# In-plane stress of In2CS (R3m) as a function of biaxial strain in the (0001) plane

This section finds the biaxial strain in the (0001) plane giving In2CS (R3m) an in-plane stress of 1.823 GPa, within 0.400 GPa, using LDA calculations in CP2K 2026.2. Runs exist for -2, -1, +1 and +2 % only. Other settings are not covered.

A first calculation at −1 % gives −2.027 GPa. The current value is too low. Since more stretching needs more tensile stress, the next setting is +2 %, which gives 3.545 GPa. A linear estimate based on the last two runs gives +1.1 %. The closest available setting is +1 %. It yields 1.857 GPa. This is within the tolerance, and the search ends.